We look among 13 crystals of space group R3m that contain selenium for one with a band gap of 0.683 eV, to within 0.080 eV. Each candidate is calculated separately with HSE06+D3(BJ) in VASP 6.6.1. The structures used here were first relaxed with r2SCAN+D3(BJ). The tabulated values were then calculated on those fixed structures. For each candidate the mean atomic mass is known in advance. The values are as follows.

| candidate | mean atomic mass (u) |
|---|---|
| Al2TeSe | 65.13 |
| Al2SeS | 41.25 |
| SnSe2 | 92.22 |
| In2TeSe | 109.05 |
| InBi3Se6 | 121.56 |
| In2SeS | 85.17 |
| Bi2Se3 | 130.97 |
| InSe | 96.90 |
| NbVSe4 | 76.62 |
| Ga2TeSe | 86.50 |
| AlSe | 52.98 |
| MoSe2 | 84.63 |
| Ga2SeS | 62.62 |

In earlier results for crystals of space group R3m that contain selenium, candidates with a higher mean atomic mass mostly showed a smaller band gap. That trend guides the selection here.

1. The first candidate is Ga2TeSe, and its band gap comes out at 1.200 eV.
2. That is above the target, so the next candidate should have a higher mean atomic mass: In2TeSe, whose mean atomic mass is 109.05 u. It gives 0.791 eV.
3. A straight line through the last two results suggests a mean atomic mass near 115.00 u. InBi3Se6, at 121.56 u, is the nearest remaining candidate and yields 0.982 eV.
4. The rule of thumb failed for InBi3Se6, whose result moved away from the target. Mean atomic mass is only part of the picture, and the search goes on. To bring the value down toward the target, we try a higher mean atomic mass. Bi2Se3, at 130.97 u, gives 0.692 eV.

That meets the requirement, and this crystal is the one the search was after. The search took four runs.